Matching a set band gap within a group of crystals of three elements

The task is to find a crystal among 15 crystals of three elements whose band gap is 0.52 eV. A deviation of 0.09 eV is allowed. We calculate one candidate after another with AM05 in VASP 6.6.1. The crystal structures were relaxed beforehand with PBE. The following table gives the known mean atomic mass of every candidate.

| candidate | mean atomic mass (u) |
|---|---|
| ZrTiO4 (Pmmn) | 33.8 |
| ZrSi2O6 (C222) | 27.0 |
| HfSnS4 (Imma) | 70.9 |
| Zr2WC3 (I4/mmm) | 67.1 |
| AlCuS2 (Pmn2_1) | 38.7 |
| Zn5CdO6 (Cm) | 44.6 |
| CoMoSi (half-Heusler) | 61.0 |
| SiGe2Sn (P3m1) | 73.0 |
| CaV2As2 (P-3m1) | 58.4 |
| TiGeO4 (P-4m2) | 30.7 |
| HfSiTe4 (Cmc2_1) | 119.5 |
| GaIn3Sb4 (Cm) | 112.7 |
| Ni3Cu3Sn2 (R-3m) | 75.5 |
| TiSiC2 (P3m1) | 25.0 |
| CsW2Se6 (Fd-3m) | 108.3 |

Earlier data on crystals of three elements help here. In these, the band gap is mostly smaller where the mean atomic mass is higher. This tells us which candidate to try.

First comes CsW2Se6. The calculated band gap is 0.00 eV. Too low. We move to a lower mean atomic mass and choose Ni3Cu3Sn2 (75.5 u). The result is 0.00 eV. The last result is too low. We therefore try Zr2WC3, whose mean atomic mass of 67.1 u is lower. This gives 0.00 eV. We are below the target. Next is CaV2As2, with a lower mean atomic mass of 58.4 u. Its result is 0.00 eV. This is too low. So we pick a crystal with a lower mean atomic mass: Zn5CdO6, with 44.6 u. It gives 0.46 eV. The result is close enough to the target. This crystal is the answer.